We ask at which share of Te replaced by S the lattice parameter b of Cd4Te3Se (Amm2) reaches 9.00 Å, within 0.03 Å, and answer this with Stillinger-Weber calculations in LAMMPS 22 Jul 2025. Runs are available at 0, 33.3, 66.7 and 100 % and at no other settings.

Beginning at 66.7 %, we find 8.54 Å. Since the result is too low and one run alone does not show the direction, a second run followed at 33.3 %. It yields 8.80 Å. Following a straight line through the two most recent runs, we expect the target around 8 %. At 0 %, the nearest available setting, we obtain 9.01 Å. That result lies within the tolerance, and no further runs were needed. The search took three runs in total.